Finding the pressure that gives Sr2ZrTiO6 (P4/mmm) a chosen volume per atom

We look for the pressure that brings the volume per atom of Sr2ZrTiO6 (P4/mmm) to 13.10 Å³, with a tolerance of 0.02 Å³, using rigid-ion Morse calculations in LAMMPS 22 Jul 2025. The set of available settings is limited to 0, 1.5, 3 and 6 GPa.

We start at 0 GPa, which gives 13.21 Å³. Our value is too high. It is known that pressure lowers the volume per atom, so the search continues with 1.5 GPa. This gives 13.10 Å³. As this falls within the tolerance, we stop the search, having made two runs in total.